**Picking from crystals that contain titanium by maximum atomic spin moment**

9 crystals that contain titanium. Looking for a maximum atomic spin moment of 0.71 μB (within 0.04 μB). One calculation per candidate, WC in FLEUR MaX-R8.1. Structures were relaxed beforehand with a different method, PBEsol. Earlier calculations give the density of states near the Fermi level of each candidate. They are listed below.

\begin{tabular}{lr}
\hline
candidate & DOS within 0.2 eV of the Fermi level (states/eV per atom) \\
\hline
Ti2CoMo (P4/mmm) & 0.98 \\
TiTaO4 (R-3m) & 0.69 \\
TiFeO3 (R-3) & 0.40 \\
Cs2HfTiBr6 (P-3m1) & 0.33 \\
TiTaCu2 (P4/mmm) & 1.02 \\
TiAu2 (I4/mmm) & 0.59 \\
KTiSe2 (R3m) & 0.48 \\
TiCo3 (Cu3Au type) & 1.40 \\
ZrTi2VN4 (P2/m) & 0.44 \\
\hline
\end{tabular}

We pick using a trend seen before in crystals that contain titanium. Those with a higher density of states near the Fermi level mostly have a smaller maximum atomic spin moment. The trend is not assumed beyond crystals that contain titanium.

1. First calculation, ZrTi2VN4: 0.76 μB.
2. The value is too high. With a higher density of states near the Fermi level of 0.48 states/eV per atom, KTiSe2 is next and gives 0.69 μB.

This is the crystal we were looking for. The search ends.